# Biaxial strain in the (001) plane as a handle on the elastic constant C11 of Al2SbAs (P-4m2)

The task is to find the biaxial strain in the (001) plane that brings the elastic constant C11 of Al2SbAs (P-4m2) to 110.2 GPa, within 0.5 GPa, using PBEsol in Quantum ESPRESSO. Our options for the calculation are -0.75, 0, +0.75 and +1.5 %. Any answer has to be one of these.

The first run, at -0.75 %, gives 116.3 GPa. Look at where we started: an end of the range, and the value was already too high. Only one direction is left, so we go to 0 %, which gives 113.1 GPa.

A linear estimate from the last two runs points to about +0.68 %. Taking the nearest available setting, +0.75 %, we get 110.0 GPa. Here the result is inside the tolerance, and the search is done after three runs.